Finding the biaxial strain in the (0001) plane at which NbP (WC type) reaches a target density

To find the biaxial strain in the (0001) plane at which the density of NbP (WC type) is 6.483 g/cm³, within 0.010 g/cm³, I ran a series of calculations with PBE in VASP 6.6.1. I should add that I can only run the calculations at -1.5, -0.75, 0, +0.75 and +1.5 % and at nothing in between.

The first run, at +1.5 %, gave 6.248 g/cm³. The value so far was too low, and since stretching a crystal usually lowers its density, the next setting had to lie on the side that corrects this. I chose +0.75 %, which gave 6.307 g/cm³.

A straight line through the last two runs reaches the target at about −1.49 %, and the nearest setting available is −1.5 %, which gave 6.488 g/cm³. Since this lies within the tolerance, the search was complete after three runs.